**Which of the crystals that contain gallium has the wanted band gap**

We search 10 crystals that contain gallium for a band gap of 2.9 eV, within 0.1 eV. Candidates are calculated one by one with PW91 in SIESTA. The geometries come from an earlier relaxation with PBEsol.

The mean atomic mass is already known for each candidate.

| candidate | structure | mean atomic mass (u) |
|---|---|---|
| GaIn2Sb3 | Imm2 | 110.8 |
| AlGaO3 | Pm | 28.9 |
| Ga3AlAs4 | I-42m | 67.0 |
| Ga2InN3 | P3m1 | 49.4 |
| TiGaNi | P-62m | 58.8 |
| AlGaInP3 | C222_1 | 50.7 |
| GaIn4Sb5 | Imm2 | 113.8 |
| GaNi2 | P6_3/mmc | 62.4 |
| Nb3Ga2 | P4/mbm | 83.6 |
| Al2GaAs3 | Imm2 | 58.1 |

Among crystals that contain gallium, those with a higher mean atomic mass mostly have a smaller band gap, according to earlier results. The search follows this.

We start with Ga3AlAs4, which gives 0.9 eV.

The result falls short of the target, so a lower mean atomic mass is needed. AlGaO3 has 28.9 u and gives 2.9 eV.

That matches the target of 2.9 eV. The search ends here.